Target Debye temperature among crystals that contain platinum

Calculations with EAM in LAMMPS 22 Jul 2025 were made, one candidate at a time, to find which of 9 crystals that contain platinum had a Debye temperature of 400.8 K within 5.0 K. Each candidate's mean nearest-neighbour distance, known from previous calculations, is shown in the table below.

| candidate | mean nearest-neighbour distance (Å) |
|---|---|
| Ta2Pt (I4/mcm) | 2.6825 |
| Zr2CuPt (P4/mmm) | 2.8250 |
| NiPdPt2 (Pmmm) | 2.6265 |
| Fe5Co6Pt (Pmmm) | 2.4401 |
| Fe2Co6Ni6PdPt (I-42m) | 2.5055 |
| Cu3AgPt2 (P3m1) | 2.5944 |
| NiCu5AgPt (Pmm2) | 2.5427 |
| AlCoNiPt (Pmmm) | 2.6201 |
| FeNi2Pt (Pm) | 2.5234 |

The candidates were ordered using earlier results for crystals that contain platinum: in those, a larger mean nearest-neighbour distance mostly meant a lower Debye temperature.

1. The first candidate was FeNi2Pt, with a Debye temperature of 307.3 K.
2. This was too low, so a crystal with a smaller mean nearest-neighbour distance came next: Fe5Co6Pt, whose mean nearest-neighbour distance was 2.4401 Å. It gave 401.5 K.

Its result matched 400.8 K within the tolerance, which made it the crystal looked for.